We seek the share of Sc replaced by Pb at which ScS (rock salt) attains a Debye temperature of 516.41 K to within 20.00 K, determining it through PET-OMAD-S calculations in UPET 0.3.1. Because runs can be performed only at 0, 25, 75 and 100 %, the discussion that follows is confined to these settings.

At 75 %, the initial calculation yields 221.09 K. The result falls short of the target, but one run alone does not reveal which way to move, so a further calculation at 100 % follows and gives 203.53 K.

As the previous step moved away from the target, the search turns to the opposite side, at 0 %, where the result is 507.30 K. This lies within the tolerance, and the search ended there.